### Finding a crystal with a given band gap among crystals of space group Pmm2 that contain oxygen

This page records a search among 10 crystals of space group Pmm2 that contain oxygen for a band gap of 0.93 eV, with a tolerance of 0.07 eV. Each candidate is calculated in turn with rev-vdW-DF2 in VASP. From previous calculations, the formation energy of each candidate is as follows.

<table>
<tr><th>candidate</th><th>formation energy (eV/atom)</th></tr>
<tr><td>NbPb2BiO6</td><td>-1.81</td></tr>
<tr><td>Cr4S3Br4O</td><td>-0.97</td></tr>
<tr><td>TiPbSO2</td><td>-1.95</td></tr>
<tr><td>Co2SeI2O</td><td>-0.44</td></tr>
<tr><td>NbSn2SbO6</td><td>-1.78</td></tr>
<tr><td>ZrMnBr2O2</td><td>-2.17</td></tr>
<tr><td>TaInPb2O6</td><td>-2.01</td></tr>
<tr><td>Mg2CdSnO4</td><td>-1.76</td></tr>
<tr><td>ScTaSn2O6</td><td>-2.51</td></tr>
<tr><td>WMo3O8</td><td>-2.08</td></tr>
</table>

Among crystals of space group Pmm2 that contain oxygen, a higher formation energy has mostly gone with a smaller band gap in earlier results. We use this to choose the next candidate.

For Cr4S3Br4O, the first candidate, the calculated band gap is 0.00 eV. This is below the target, so we move to a crystal with a lower formation energy, namely Mg2CdSnO4 (-1.76 eV/atom), which gives 0.19 eV. Since the value is too low, a crystal with a lower formation energy comes next. That is ZrMnBr2O2, at -2.17 eV/atom, and it yields 1.45 eV. The linear estimate from the last two results is a formation energy of about -2.00 eV/atom. The closest remaining candidate is TaInPb2O6, at -2.01 eV/atom, which gives 2.55 eV. The result for TaInPb2O6 has moved away from the target, against the rule of thumb, so the formation energy is clearly not all that counts. The search continues. Since the value is too high, a crystal with a higher formation energy comes next. That is NbSn2SbO6, at -1.78 eV/atom, and it yields 0.95 eV. The result meets the target of 0.93 eV, so this is the crystal we wanted.